This section finds the biaxial strain in the (0001) plane giving Ta4Nb3C7 (R-3m) a strain normal to the plane of 1.32 %, within 0.20 %, using PET-OMat-S calculations in UPET. Runs exist for -2, -1, +1 and +2 % only. Other settings are not covered.

A first calculation at -2 % gives 1.76 %. Value so far: too high. Physically, a crystal that is stretched in a plane usually gets thinner across it. The search therefore moves to -1 %, with the result 0.90 %. Result: no setting within the tolerance. Neighbouring settings -2 % and -1 % give values on either side of 1.32 %. The nearer one is -1 %, at 0.90 %. Interpolating linearly, 1.32 % would be reached at about -1.5 %.